This entry searches for the strain along [110] under uniaxial stress at which the density of NbAlPb2O6 (Fm-3m) is 8.67 g/cm³, allowing 0.01 g/cm³. r2SCAN calculations in VASP supply the values. The calculations can be set up at -1.2, 0, +1.2 and +2.4 %, and at no other settings.

The first run, at -1.2 %, gives 8.72 g/cm³.

So far the result is too high. It is known that stretching a crystal usually lowers its density. That points to 0 % as the next setting, and it gives 8.67 g/cm³.

That is close enough to the target of 8.67 g/cm³, and the search stops after two runs.